Finding the biaxial strain in the (0001) plane that gives ZrHfSeC (R3m) its wanted strain normal to the plane

For ZrHfSeC (R3m), we search for the biaxial strain in the (0001) plane that brings the strain normal to the plane to 1.60 %, within 0.20 %. Each run uses SevenNet-0 in SevenNet 0.13.0. The available runs use -2.4, -1.2, +1.2 and +2.4 %, and nothing lies in between.

We start at −1.2 % and obtain 0.81 %.

The current result is too low. Since a crystal that is stretched in a plane usually gets thinner across it, the next run moves to −2.4 %, which gives 1.67 %. This lies within the tolerance, so the search stops after two runs.